## Finding the biaxial strain in the (0001) plane that gives ZnS (P3m1) a chosen volume per atom

For ZnS (P3m1), which biaxial strain in the (0001) plane gives a volume per atom of 20.73 Å³, within 0.07 Å³? We answer this with calculations in VASP 6.6.1, using PBE. Runs are possible at -2.4, -1.2, 0, +1.2 and +2.4 % and at no other settings.

At -1.2 %, the starting point, the result is 19.85 Å³.
The value so far is too low. Since stretching a crystal usually gives it more volume, the next setting to try is +1.2 %, which gives 20.53 Å³.
Drawing a straight line through the last two results, we expect the target at about +1.9 %. The nearest setting we can use is +2.4 %. It gives 20.88 Å³.
Since +1.2 % and +2.4 % are adjacent settings whose results lie on opposite sides of 20.73 Å³, and neither is close enough, no setting satisfies the tolerance. The best available is +2.4 %, which gives 20.88 Å³. Linear interpolation suggests the target would lie at about +1.9 %.